The aim is to find the biaxial strain in the (0001) plane at which the Fermi velocity of Ti2CN (R-3m) reaches 5.64 ×10⁵ m/s, within 0.01 ×10⁵ m/s. Calculations with PBE in GPAW are used to answer this. Calculations are available only at the settings 0, +1, +2 and +3 %.

The search begins at 0 %, where the result is 5.89 ×10⁵ m/s. First run: extreme setting, value too high. Only the settings on one side remain, so +2 % comes next. Result: 5.73 ×10⁵ m/s. A straight line fitted to the previous two runs crosses the target at about +3.1 %. The next calculation uses the closest available setting, +3 %, and yields 5.64 ×10⁵ m/s. This meets the target of 5.64 ×10⁵ m/s within the tolerance, and the search concludes after three runs.